The search is for a crystal among 10 crystals of space group Cmmm whose net spin moment per atom is 0.5 μB within 0.1 μB. Calculations with PBE in FLEUR MaX-R8.1 are done for one candidate at a time. Values of density of states near the Fermi level known from earlier calculations are listed below for each candidate:

```
candidate  DOS within 0.2 eV of the Fermi level (states/eV per atom)
Fe7Pt                                                           0.92
CoCu                                                            0.98
MoGeO4                                                          0.39
Mn2Co2N                                                         0.71
Fe4Co3Pd                                                        0.97
Fe5Pt3                                                          0.89
Fe7Pd                                                           0.92
Ga3Ru5                                                          0.68
LaEuAl8                                                         0.53
MnFe6Pt                                                         1.00
```

Since earlier results for crystals of space group Cmmm show that a larger net spin moment per atom is mostly found together with a higher density of states near the Fermi level, the candidates were chosen accordingly. The search begins with MnFe6Pt. Its net spin moment per atom comes out as 2.1 μB. To bring the result down, MoGeO4 was tried, having a lower density of states near the Fermi level of 0.39 states/eV per atom. It gives 0.2 μB. From a straight line through the two most recent results, a density of states near the Fermi level of about 0.49 states/eV per atom is expected to meet the target. LaEuAl8, with 0.53 states/eV per atom, is nearest among those left and yields 0.7 μB. The search is concluded without a match. Based on the results so far and the selection rule used, the sought crystal should have a density of states near the Fermi level between 0.39 states/eV per atom and 0.53 states/eV per atom, but none of the untried candidates falls in that range. The closest result, 0.7 μB, was obtained for LaEuAl8.